## Screening crystals of space group Cm for mean nearest-neighbour distance

Among 12 crystals of space group Cm, which has a mean nearest-neighbour distance of 2.233 Å, within 0.040 Å? We calculate the mean nearest-neighbour distance for one candidate after another with revPBE in SIESTA.

The mean atomic mass is already known for each candidate:

| candidate | mean atomic mass (u) |
|---|---|
| Mg2Hg2TeSe3 | 102 |
| AlGa5N6 | 38 |
| AlGa5Bi6 | 136 |
| Al2GaInO6 | 33 |
| In4TeSe2S | 97 |
| WMo7N8 | 60 |
| AlGaIn4N6 | 53 |
| AlBPN | 21 |
| Sc2GaInO6 | 37 |
| HfSi5Ge5C | 58 |
| ZrCu | 77 |
| AlGa5As6 | 69 |

Earlier results for crystals of space group Cm show that those with a higher mean atomic mass mostly have a larger mean nearest-neighbour distance. This guides the choice of the next candidate. Start with AlGa5Bi6. The result is 2.822 Å. This result is too high. A crystal with a lower mean atomic mass is tried next. That is ZrCu, with a mean atomic mass of 77 u. It gives 2.672 Å. The result exceeds the target. We therefore choose AlGa5N6, whose mean atomic mass is lower (38 u), and obtain 1.959 Å. Drawing a straight line through the last two points gives a target mean atomic mass of about 53 u. The candidate closest to this is AlGaIn4N6, with 53 u. It yields 2.069 Å. A straight line through the last two results puts the target at a mean atomic mass of about 75 u. Of the remaining candidates, AlGa5As6 comes nearest (69 u). It gives 2.515 Å. The value exceeds the target, so the choice moves to a lower mean atomic mass. HfSi5Ge5C (58 u) gives 2.287 Å. The search for a crystal with 2.233 Å ends without a match. The rule and the results so far place the required mean atomic mass between 53 u and 58 u. No untried candidate has mean atomic mass in this range. The closest of the computed values was that of HfSi5Ge5C, namely 2.287 Å.